Point defects in crystals that contain aluminium: selection by substitution energy

This section searches 10 point defects in crystals that contain aluminium for one with a substitution energy of 2.50 eV to within 0.10 eV, calculating the substitution energy of each candidate in turn with HSE06 in the unnamed code. The candidates and their change in volume per atom, taken from earlier calculations:

```json
[
  {"candidate": "AlCo", "crystal structure": "CsCl type", "defect": "In-doped, cell of 32 atoms", "change in volume (%)": 2.160},
  {"candidate": "TiAlCu2", "crystal structure": "Heusler", "defect": "Ni-doped, cell of 32 atoms", "change in volume (%)": -0.548},
  {"candidate": "TaAl4Ir5", "crystal structure": "P4/mmm", "defect": "Nb-doped, cell of 40 atoms", "change in volume (%)": -0.003},
  {"candidate": "AlAgTe2", "crystal structure": "I-42d", "defect": "Hg-doped, cell of 32 atoms", "change in volume (%)": 0.985},
  {"candidate": "Ti3AlC", "crystal structure": "Pm-3m", "defect": "Cd-doped, cell of 35 atoms", "change in volume (%)": 0.557},
  {"candidate": "LiZrAlPd", "crystal structure": "F-43m", "defect": "Na-doped, cell of 32 atoms", "change in volume (%)": 1.210},
  {"candidate": "BaAl2O4", "crystal structure": "P6_322", "defect": "S-doped, cell of 42 atoms", "change in volume (%)": 4.523},
  {"candidate": "AlP", "crystal structure": "NiAs type", "defect": "Sn-doped, cell of 72 atoms", "change in volume (%)": 0.947},
  {"candidate": "TiAl", "crystal structure": "P4/mmm", "defect": "Zr-doped, cell of 32 atoms", "change in volume (%)": 1.290},
  {"candidate": "AlAs", "crystal structure": "NiAs type", "defect": "Ga-doped, cell of 48 atoms", "change in volume (%)": 0.277}
]
```

Trend for point defects in crystals that contain aluminium from earlier results: larger change in volume per atom, mostly higher substitution energy. The search follows this trend. Run 1: Zr-doped TiAl, substitution energy 0.09 eV. The result is too low. S-doped BaAl2O4, with a larger change in volume per atom of 4.523 %, follows and gives 3.21 eV. The value is above the target. The next candidate, In-doped AlCo, has a smaller change in volume per atom (2.160 %) and gives 2.46 eV. This is within the tolerance of the target, so this crystal is the one sought.